The question was at which share of La replaced by Y the effective hole mass of La3NbO7 (Cmcm) reaches 1.787 mₑ, within 0.010 mₑ. I answered it with PBE calculations in Quantum ESPRESSO. The setup allows runs at 33.3, 66.7, 83.3 and 100 %, but not at any other setting.

Starting at 66.7 %, the calculation gave 1.944 mₑ. The value was above the target, so I added a run at 83.3 % to see the direction. That gave 1.998 mₑ. Drawing a straight line through the last two results puts the target near 18 %, so I went to the closest setting, 33.3 %, and got 1.781 mₑ. With that, the target of 1.787 mₑ is met within the tolerance, and the search is done.

The table that follows lists the same runs again, in the order in which they were made.

\begin{tabular}{lr}
\hline
share replaced (\%) & hole mass (mₑ) \\
\hline
66.7 & 1.944 \\
83.3 & 1.998 \\
33.3 & 1.781 \\
\hline
\end{tabular}